# GaN (wurtzite): minimum direct gap against biaxial strain in the (0001) plane

Which biaxial strain in the (0001) plane brings the minimum direct gap of GaN (wurtzite) to 2.770 eV? We accept results within 0.030 eV. Each run is done with GPAW at the HSE06@PBE level. The geometries come from an earlier relaxation with PBE. Runs can be done at 0, +1.2, +2.4 and +3.6 % and nowhere else. Any answer has to come from one of these settings.

Run 1 is at 0 % and gives 2.919 eV. The opening run used one end of the settings. Its value is above what we want. Only the settings on one side can help now. With +2.4 %, the result is 2.571 eV.

Drawing a straight line through the last two results gives about +1.0 %. The next run is at +1.2 %, the nearest option. The result is 2.766 eV. This value is close enough to the target of 2.770 eV. The search took three runs.